The thickness of a film with (11-20) faces at which the mean nearest-neighbour distance of Re3N (P-6m2) reaches 2.1924 Å, within 0.0040 Å, is sought. It is determined by calculations with r2SCAN in the unnamed code. The available settings are restricted to 4.2, 5.6, 7 and 8.4 Å.

The search is begun at 5.6 Å, where 2.1348 Å is found. This is too low. Since one run does not show which direction to take, a second run is made at 7 Å, giving 2.1742 Å. The change was in the right direction but too small. A run further on, at 8.4 Å, gives 2.1919 Å. The target of 2.1924 Å is thus reached within the tolerance, and the search ends here.

In the table below, each run is given in the order in which it was performed.

```json
[
  {"thickness (Å)": 5.6, "mean nearest-neighbour distance (Å)": 2.1348},
  {"thickness (Å)": 7, "mean nearest-neighbour distance (Å)": 2.1742},
  {"thickness (Å)": 8.4, "mean nearest-neighbour distance (Å)": 2.1919}
]
```